Picking out a crystal with the right density from crystals of three elements

Among 10 crystals of three elements, we look for one whose density comes to 10.7 g/cm³, allowing 0.2 g/cm³ either way. We calculate the density with LDA in ABINIT 10.8.3, one crystal at a time. We already know the mean atomic mass of every candidate. It is shown in the table below.

| candidate | mean atomic mass (u) |
|---|---|
| Cd2SeS (P3m1) | 84.0 |
| ZrTiN2 (P4/mmm) | 41.8 |
| KMgF3 (cubic perovskite) | 24.1 |
| HfPbO3 (cubic perovskite) | 86.7 |
| GaAlP2 (P-4m2) | 39.7 |
| BaTiO3 (Amm2) | 46.6 |
| Nb2CN (R-3m) | 53.0 |
| ZrSeS (P3m1) | 67.4 |
| PbZrO3 (cubic perovskite) | 69.3 |
| BaRuO3 (cubic perovskite) | 57.3 |

Earlier results for crystals of three elements show that those with a higher mean atomic mass mostly have a higher density as well. We can use this to guide our choice among the candidates. We start with ZrSeS, whose density comes out as 5.0 g/cm³. Too low, so next comes HfPbO3 with a higher mean atomic mass of 86.7 u, giving 10.7 g/cm³. This lies close enough to 10.7 g/cm³, so the search ends with this crystal after two runs.